### Finding a crystal with a set effective hole mass among crystals of space group I-4

Goal: find among 11 crystals of space group I-4 a crystal whose effective hole mass is 0.69 mₑ, within 0.04 mₑ. Each candidate was calculated separately with PBEsol in VASP.

The table below lists the band gap of each candidate, taken from earlier calculations.

| candidate | band gap (eV) |
|---|---|
| ZnCu2SiS4 | 1.6 |
| MgZn4S5 | 2.3 |
| MgCuAgSiS4 | 1.5 |
| GaInTe5 | 0.8 |
| ZnIn2Se4 | 0.9 |
| CsP4F13 | 4.6 |
| Ga4InAs4P | 0.5 |
| MgCu2SnS4 | 0.3 |
| Al4GaAs5 | 1.3 |
| YGa2InN4 | 1.3 |
| Ag2GePbSe4 | 0.4 |

The choice followed earlier results for crystals of space group I-4, in which a larger band gap was mostly accompanied by a larger effective hole mass. The first candidate was CsP4F13, and its effective hole mass came out as 3.81 mₑ. Since the result was too high, we chose ZnIn2Se4, with a smaller band gap (0.9 eV). Its result was 0.22 mₑ. Since the result was too low, we chose MgCuAgSiS4, with a larger band gap (1.5 eV). Its result was 0.58 mₑ. From a linear estimate through the last two results, the target lay near a band gap of 1.7 eV. Of the candidates left, ZnCu2SiS4 came closest with 1.6 eV. It gave 0.90 mₑ. The search was closed after four runs without finding a suitable crystal. To reach 0.69 mₑ, the band gap would have had to lie between 1.5 eV and 1.6 eV, going by the rule and the results obtained. The untried candidates all fell outside this range. The closest value recorded was 0.58 mₑ, for MgCuAgSiS4.